To find which of 9 crystals that contain molybdenum has a minimum direct gap of 2.4 eV within 0.1 eV, calculations with PBEsol in CP2K were carried out candidate by candidate. Before the present calculations, all structures had been relaxed using r2SCAN+rVV10. The mean atomic mass of each candidate is already known and is listed below.

| candidate | mean atomic mass (u) |
|---|---|
| WMo3S8 (Pmm2) | 60.68 |
| WMo3O8 (Pmm2) | 49.97 |
| Hg2MoO4 (C2/c) | 80.16 |
| WMoO6 (Pm) | 46.97 |
| WMoSeS3 (Pm) | 75.82 |
| WMo3Te8 (Pmm2) | 124.37 |
| W3MoS8 (P-6m2) | 75.33 |
| WMo3Se8 (Pmm2) | 91.95 |
| W3MoO8 (P-6m2) | 64.62 |

Among crystals that contain molybdenum, a higher mean atomic mass has been found in earlier results to go mostly with a smaller minimum direct gap, and the choice of candidates was guided accordingly.

For W3MoS8, the first candidate, the calculation gave 1.4 eV.

Too low a result led to the choice of a crystal with a lower mean atomic mass, namely WMoO6 (46.97 u), which yielded 2.4 eV.

With this, the sought crystal was found after two runs in total.